This work finds, by PBEsol calculations with the unnamed plane-wave code, the isotropic strain for which the volume per atom of HgTe (zinc blende) equals 37.10 Å³ to within 0.20 Å³. The accessible settings are limited to -3, -2, -1, -0.5, 0, +0.5, +1, +2, +2.5 and +3 %.

The first run, at 0 %, gives 34.48 Å³.

At this stage the result is too low. It is known that a stretched lattice has more volume per atom. The search therefore moves to +3 %, which yields 37.68 Å³.

A straight line through the last two runs reaches the target near +2.46 %. The nearest available setting, +2.5 %, gives 37.13 Å³.

This lies within the tolerance of the target, so the search ends after three runs.